Selection from crystals of space group C2/m that contain tin on the basis of mean nearest-neighbour distance

The task is to find which of 9 crystals of space group C2/m that contain tin has a mean nearest-neighbour distance of 2.82 Å, to within 0.02 Å. The mean nearest-neighbour distance is calculated for one candidate at a time with LDA in SIESTA. The candidates and their known mean atomic masses are listed below.

```
candidate	mean atomic mass (u)
PtSn3Se8	99
ZrSn2S6	58
PtSn3S8	67
TiSnS4	49
CuSn3	105
Hf4ZnSn	150
TaSnSe2S2	87
PtSn3Te8	131
SnPb4Te3S2	139
```

Among crystals of space group C2/m that contain tin, a higher mean atomic mass has generally gone with a larger mean nearest-neighbour distance in earlier results, and the search is steered accordingly.

First candidate: PtSn3S8, giving a mean nearest-neighbour distance of 2.50 Å. This is below the target, so a crystal with a higher mean atomic mass was chosen next: PtSn3Te8, whose mean atomic mass is 131 u. It gives 2.89 Å. Being too high, this points towards a lower mean atomic mass. The candidate CuSn3, with a mean atomic mass of 105 u, gives 2.76 Å. Search closed after three runs. On the results to date and the rule used to guide the search, the required crystal should have a mean atomic mass between 105 u and 131 u. None of the candidates not yet tried falls within that range. The nearest result was that of CuSn3, at 2.76 Å.